### Finding a target volume per atom among crystals of space group R-3m

The aim is to find, among 12 crystals of space group R-3m, one with a volume per atom of 21.5 Å³ (tolerance 0.8 Å³). Each candidate is calculated in turn with r2SCAN+D3(BJ) in the unnamed plane-wave code. The table lists the candidates and their mean atomic mass, which is known in advance.

| candidate | mean atomic mass (u) |
|---|---|
| Bi2Te2S | 141 |
| BaTiF6 | 37 |
| Bi2TeS2 | 122 |
| As2Te3 | 107 |
| GaIn4N5 | 60 |
| KYS2 | 48 |
| Mg3Zn2O5 | 28 |
| Bi2Te2Se | 150 |
| HfSe2 | 112 |
| SnSb2O4 | 61 |
| AgAsSe2 | 85 |
| Nb5CN4 | 53 |

The choice is guided by earlier results for crystals of space group R-3m, where a higher mean atomic mass mostly came with a larger volume per atom.

The calculated volume per atom of HfSe2, the first candidate, is 25.8 Å³. The result is too high. AgAsSe2, whose mean atomic mass is 85 u and so lower, gives 21.0 Å³. That is close enough to 21.5 Å³ to be within the tolerance, so this crystal is the one sought.